## Finding a set minimum direct gap among crystals of four elements

Task: among 10 crystals of four elements, find one with a minimum direct gap of 2.960 eV, within 0.100 eV. Method: r2SCAN. Program: VASP. One candidate per run. The crystal structures were relaxed beforehand with PBEsol, a different method. Known mean atomic mass of the candidates:

| candidate | structure | mean atomic mass (u) |
|---|---|---|
| Cs2AgBiF6 | Fm-3m | 69.7 |
| InBSbP | P3m1 | 69.6 |
| Sr2NbSbO6 | Amm2 | 48.6 |
| CdSnSbP | R3m | 96.0 |
| HgPb2SeS2 | P3m1 | 126.3 |
| Sr2ZrHfO6 | P4mm | 54.1 |
| Al6Sb3AsP2 | Cm | 55.3 |
| YAlIn2N4 | P3m1 | 50.2 |
| GaBSO2 | Ima2 | 28.9 |
| AgAuRe2O8 | I-4 | 67.1 |

For crystals of four elements, earlier results link mean atomic mass and minimum direct gap. A higher mean atomic mass mostly comes with a smaller minimum direct gap. The choice below follows this.

1. The search starts with HgPb2SeS2. Result: 0.796 eV.
2. Below the target. Next candidate: CdSnSbP, with a lower mean atomic mass of 96.0 u. Result: 0.287 eV.
3. The result of CdSnSbP contradicts the rule of thumb. It lies further from the target. The mean atomic mass is not the only factor. The search goes on. To bring the value up, we go to a lower mean atomic mass. The candidate Sr2NbSbO6, at 48.6 u, gives 3.019 eV.

This crystal is the one sought. The search ends.